The aim of this search is to find which of 10 crystals that contain niobium has a formation energy of 0.29 eV/atom, within 0.02 eV/atom. The formation energy is calculated for one candidate at a time with rVV10 in the unnamed plane-wave code.

For each candidate, the volume per atom has been determined in earlier calculations. These values are as follows.

| candidate | volume per atom (Å³) |
|---|---|
| NbW3Se8 (P-6m2) | 21.733 |
| NbW2S6 (Cm) | 18.921 |
| NbWMo2Se8 (P-6m2) | 21.718 |
| NbVS4 (P-6m2) | 19.096 |
| Zr2NbCN2 (Pm) | 13.169 |
| Nb2WMoSe4S4 (Pm) | 20.768 |
| NbSnPbC (R3m) | 23.607 |
| NbMoS4 (Cm) | 19.104 |
| NbWSe4 (P-6m2) | 22.125 |
| Ta2NbCN2 (Pm) | 12.045 |

For crystals that contain niobium, a larger volume per atom has mostly been accompanied by a higher formation energy in earlier results. This relation is used to direct the search. The first candidate is NbVS4, whose formation energy comes out as -1.06 eV/atom. The last result is too low, so a crystal with a larger volume per atom was taken next: NbSnPbC, with a volume per atom of 23.607 Å³. It gave 0.28 eV/atom. This identifies the crystal sought, and no further candidates need to be examined.